The aim was to find the biaxial strain in the (0001) plane at which the mean nearest-neighbour distance of Sb2TeSe2 (R-3m) reached 2.8665 Å, within 0.0010 Å. This was done with PET-MAD-S 1.6+D3(BJ) calculations in UPET 0.3.1. Runs were possible at -1, 0, +1 and +2 % and at no intermediate or further settings.

A first run was made at 0 % and gave 2.8746 Å. The result up to this point had been too high. As stretching a crystal usually moves its atoms apart, -1 % lay on the side that should correct this, and it gave 2.8661 Å. That value was close enough to 2.8665 Å, and no further runs were made. In total the search took two runs. According to an interpolation between the runs, exactly 2.8665 Å corresponded to about -0.95 %.